A search was made for the pressure at which the volume per atom of MgNi4Ge (P-6m2) equals 11.42 Å³ to within 0.04 Å³, using PBEsol as implemented in VASP. Only the settings 0, 5, 10 and 15 GPa can be examined, as the runs are restricted to these values.

The value obtained at 0 GPa, the starting point, is 11.73 Å³.

It is known that pressure lowers the volume per atom. As the result so far was too high, the search continued with 10 GPa, yielding 11.12 Å³.

According to a linear estimate from the last two runs, the target lies near 5.1 GPa. At 5 GPa, the nearest setting available, the calculation yields 11.40 Å³.

That result falls within the tolerance, which brought the search to an end.